The question here is which of 15 crystals of space group Pmc2_1 has a minimum direct gap of 1.90 eV, within 0.10 eV. The minimum direct gap is calculated for one candidate at a time with PBE in GPAW. Prior to the calculations reported here, each structure was relaxed with PBEsol. The following table gives the known mean atomic mass of every candidate.

```
candidate	mean atomic mass (u)
TaVO5	45
Al2AsP	40
AlBN2	16
GaInN2	53
Pb2TeSe	155
GaAlN2	31
ScGaN2	36
HfTiO4	48
TaSbO5	55
ZrTiO4	34
Na2SrCdSb2	82
K2SrCdSb2	87
TaNbO5	51
AlInP2	51
GeSnSeS	76
```

As earlier results for crystals of space group Pmc2_1 show, those with a higher mean atomic mass tend to have a smaller minimum direct gap, which serves as a guide in choosing candidates.

First, ScGaN2 is calculated, giving a minimum direct gap of 2.62 eV. Next comes TaSbO5, chosen for its higher mean atomic mass of 55 u because the last result was too high, and it yields 0.90 eV. Linear estimation from the last two results gives a mean atomic mass of about 44 u. Of the remaining crystals, TaVO5, at 45 u, lies nearest, and it yields 1.90 eV. Here the tolerance is met, and this crystal is the one that was looked for.